Target for this search: a density of states near the Fermi level of 0.207 states/eV per atom, within 0.020 states/eV per atom, among 15 crystals that contain tin. Candidates are calculated in turn with SCAN in GPAW 26.7.0. From earlier calculations, mean nearest-neighbour distance is already known for each candidate:

```
candidate       structure  mean nearest-neighbour distance (Å)
SnAs            rock salt                                2.871
LiMgSn       half-Heusler                                2.761
Cu2AuSn             F-43m                                2.732
SrSn2              P6/mmm                                3.148
SnP             rock salt                                2.777
Si3Ge4Sn             P3m1                                2.426
CaZrIn3Sn3           P4mm                                3.177
MgCuSn       half-Heusler                                2.661
AlAu2Sn             P-6m2                                2.702
GeSn                P-3m1                                2.614
MgSn            rock salt                                2.954
Ni2CuSn             F-43m                                2.558
Ge5Sn3              P-43m                                2.554
SnSb            rock salt                                3.055
Ba3SiGe2Sn3           R32                                3.013
```

The choice of candidates draws on earlier results for crystals that contain tin, in which those with a larger mean nearest-neighbour distance mostly show a higher density of states near the Fermi level. For the first candidate, CaZrIn3Sn3, the density of states near the Fermi level comes out at 0.405 states/eV per atom. Too high. Next is SnAs, whose mean nearest-neighbour distance of 2.871 Å is smaller, with a result of 0.317 states/eV per atom. From the last two results, a straight line points to a mean nearest-neighbour distance of about 2.489 Å. Closest to that is Si3Ge4Sn, with 2.426 Å, which gives 0.059 states/eV per atom. Joining the last two results by a straight line gives a mean nearest-neighbour distance of about 2.681 Å. MgCuSn, with 2.661 Å, is nearest among those left and yields 0.328 states/eV per atom. Next, Ge5Sn3 is chosen, since its mean nearest-neighbour distance of 2.554 Å lies nearest to the 2.555 Å given by a straight line through the last two results. It gives 0.051 states/eV per atom. From the last two results, a straight line points to a mean nearest-neighbour distance of about 2.614 Å. Closest to that is GeSn, with 2.614 Å, which gives 0.215 states/eV per atom. The search is complete after six runs, since this crystal meets the target.